Thickness of a film with (11-20) faces required for a target density of states near the Fermi level in HfN (wurtzite)

This section determines the thickness of a film with (11-20) faces for which HfN (wurtzite) has a density of states near the Fermi level of 0.35 states/eV per atom, with a tolerance of 0.01 states/eV per atom. The calculations were done with Quantum ESPRESSO 7.5 at the PBE level. All calculations used geometries relaxed beforehand with PBEsol. Calculations are available only at the following settings: 3.5, 5.2, 6.9 and 8.6 Å.

Run 1 at 5.2 Å gives 0.45 states/eV per atom.

The value lies above the target. To fix the direction, a further run at 6.9 Å is made. It gives 0.43 states/eV per atom.

Direction correct, step insufficient. The next run at 8.6 Å gives 0.35 states/eV per atom.

This is within the tolerance, and the search ends.

For reference, the runs are tabulated below in the order in which they were carried out.

```
thickness (Å)  DOS within 0.2 eV of the Fermi level (states/eV per atom)
5.2                                                                 0.45
6.9                                                                 0.43
8.6                                                                 0.35
```